Among 13 crystals that contain tin, one with a minimum direct gap of 2.531 eV (tolerance 0.030 eV) is sought. The minimum direct gap is calculated candidate by candidate using LDA in GPAW 26.7.0. The geometries come from an earlier relaxation with r2SCAN+D3(BJ). The mean atomic mass of each candidate is already known and is listed below.

\begin{tabular}{lrr}
\hline
candidate & structure & mean atomic mass (u) \\
\hline
GeSnSe2S2 & Pm & 68.90 \\
SnSeS & P2\_1/m & 76.58 \\
SnS2 & Fd-3m & 60.94 \\
SnSe2 & Ibam & 92.22 \\
ZnSn5O6 & Pm & 62.91 \\
SnS2 & CdI2 type & 60.94 \\
ZrSnSeS3 & P3m1 & 64.18 \\
SnH20Se2C8Cl4 & P2\_1/c & 15.28 \\
HfSnS4 & P3m1 & 70.91 \\
MgSnO3 & P4mm & 38.20 \\
Sn5Se7S3 & P3m1 & 82.84 \\
SnSeS & Cm & 76.58 \\
Sn3Se4S2 & P3m1 & 81.79 \\
\hline
\end{tabular}

In earlier results for crystals that contain tin, those with a higher mean atomic mass have mostly had a smaller minimum direct gap. This trend, which holds for crystals that contain tin, is used to guide the choice.

Starting with SnS2 (Fd-3m), the result is 1.069 eV. The result falls short of the target, so a crystal with a lower mean atomic mass is needed. SnH20Se2C8Cl4, with 15.28 u, gives 2.516 eV. The search is complete after two runs, as this is the crystal sought.